Calculations with HSE06 in VASP were used to determine at which biaxial strain in the (110) plane the maximum zone-centre phonon frequency without LO shift of SiO2 (I-42d) came to 1182.92 cm⁻¹, within 1.00 cm⁻¹. Only the settings 0, +1.5, +3 and +4.5 % were available for the runs.

A first run was made at 0 % and gave 1164.33 cm⁻¹.

Since the first run was at the limit of the range and gave too low a value, every remaining candidate lay on one side of it. The following run used +1.5 % and returned 1170.95 cm⁻¹.

A linear estimate from the last two runs put the target at about +4.2 %, so the next run was made at the nearest available setting, +4.5 %. It gave 1183.43 cm⁻¹.

That value was close enough to 1182.92 cm⁻¹, and no further runs were made. In total the search took three runs.